At which pressure does the minimum optical phonon frequency of HfTiN2 (P4/mmm) come to 212.6 cm⁻¹, within 0.6 cm⁻¹? This is answered with calculations using PBEsol in SIESTA. The choice is limited to 0, 2, 4 and 6 GPa, because runs were possible only at these settings.

The search begins at 0 GPa, and the result there is 202.5 cm⁻¹. With the first run at the limit of the range and its value too low, only the settings on the far side were left to try. 4 GPa came next and gave 212.4 cm⁻¹. The result lies close enough to 212.6 cm⁻¹ to count as a match, and the search stopped here.